**Finding the pressure at which Ge8Se5S3 (C2/m) reaches a target density**

To answer at which pressure the density of Ge8Se5S3 (C2/m) reaches 5.305 g/cm³ within 0.006 g/cm³, runs with r2SCAN in VASP are carried out. Within this work, runs are possible at 0, 0.5, 1 and 1.5 GPa and at no other settings.

At 1.5 GPa, the first run yields 5.378 g/cm³.

It is known that pressure raises the density. With the present value too high, the next run therefore uses 1 GPa, which yields 5.340 g/cm³.

The last two runs, joined by a straight line, place the target at about 0.54 GPa. At 0.5 GPa, the nearest setting to that, the result is 5.301 g/cm³.

Here the tolerance is met, and the search stops after three runs in total.